Tuning the lattice parameter a of Nb3Sb (Pm-3n) by pressure

This search concerns Nb3Sb (Pm-3n): which pressure gives a lattice parameter a of 5.1842 Å, within 0.0040 Å? Each run is a PBEsol calculation in the unnamed plane-wave code. The settings available for the runs are 0, 3, 6 and 9 GPa, and no others.

We start at 3 GPa and get 5.2097 Å. The value so far is too high. Since pressure usually shortens the lattice parameters, we move to 6 GPa, which gives 5.1845 Å. This meets the target of 5.1842 Å within the tolerance. The search is complete.